Screening films with (11-20) faces for a given surface energy

The goal is a crystal with a surface energy of 0.72 J/m². A deviation of up to 0.03 J/m² is accepted. There are 13 films with (11-20) faces to choose from. We calculate them one by one with PBEsol in VASP 6.6.1.

The table below gives the mean nearest-neighbour distance of every candidate. These values come from earlier calculations.

| candidate | crystal structure | film | mean nearest-neighbour distance (Å) |
|---|---|---|---|
| ScInO3(11-20) | R3m | 3.4 Å | 2.02 |
| AlGa2InSb4(11-20) | P3m1 | 8.8 Å | 2.66 |
| AlAs(11-20) | wurtzite | 8.0 Å | 2.43 |
| LiInTe2(11-20) | P3m1 | 6.8 Å | 2.70 |
| ZnS(11-20) | wurtzite | 5.7 Å | 2.26 |
| Al4GaSb4P(11-20) | R3m | 8.5 Å | 2.56 |
| CoCu(11-20) | WC type | 9.9 Å | 2.38 |
| CdGeN2(11-20) | P3m1 | 8.2 Å | 1.91 |
| GaInSbP(11-20) | R3m | 6.4 Å | 2.46 |
| ZnCdO2(11-20) | P3m1 | 10.1 Å | 1.99 |
| Ga3AsP2(11-20) | P3m1 | 5.8 Å | 2.35 |
| SnPb4Se3S2(11-20) | R-3m | 8.5 Å | 2.75 |
| CrSb(11-20) | NiAs type | 3.9 Å | 2.66 |

In earlier results for films with (11-20) faces, the mean nearest-neighbour distance and the surface energy mostly move in opposite directions. A larger mean nearest-neighbour distance thus points to a lower surface energy. This guides the choice. For CoCu(11-20), the first candidate, the surface energy is 2.30 J/m². Since the result is too high, LiInTe2(11-20) comes next. Its mean nearest-neighbour distance of 2.70 Å is larger. The calculation gives 0.27 J/m². This lies below the target. We therefore try GaInSbP(11-20), whose mean nearest-neighbour distance is smaller, at 2.46 Å. Its result is 0.63 J/m². A straight line through the last two results puts the target at a mean nearest-neighbour distance of about 2.40 Å. Of the crystals left, AlAs(11-20) comes nearest, with 2.43 Å. It gives 0.73 J/m². This crystal meets the target of 0.72 J/m². No more candidates need testing.